Among 10 crystals that contain nitrogen, the task is to identify a crystal whose minimum direct gap equals 0.709 eV within 0.100 eV. Each candidate in turn is calculated with PBEsol in SIESTA. The crystal structures used here had been relaxed beforehand with PBE.

The table below lists the candidates together with their mean atomic mass, which is already known.

\begin{tabular}{lr}
\hline
candidate & mean atomic mass (u) \\
\hline
Si2N2O (Cmc2\_1) & 20.0 \\
YAl4N5 (R-3m) & 26.7 \\
YSc2GaN4 (R3m) & 38.1 \\
ScAl5N6 (R3) & 22.0 \\
AlB4N5 (R3m) & 14.0 \\
YAl2N3 (Immm) & 30.8 \\
YInN2 (P4/nmm) & 57.9 \\
Mg2SiSnN4 (C2) & 31.4 \\
Si3Ge3N8 (C2) & 29.6 \\
Sc3InBN5 (R3m) & 33.1 \\
\hline
\end{tabular}

Earlier results for crystals that contain nitrogen indicate that a higher mean atomic mass mostly goes together with a smaller minimum direct gap. The choice of candidates was based on this. Starting with ScAl5N6, the calculated minimum direct gap is 3.885 eV. With the result too high, YSc2GaN4 is chosen next for its higher mean atomic mass of 38.1 u. It gives 1.427 eV. This is too high, so a crystal with a higher mean atomic mass is tried next: YInN2, whose mean atomic mass is 57.9 u. It gives 0.682 eV. This crystal therefore meets the target of 0.709 eV, and no further candidates need to be examined.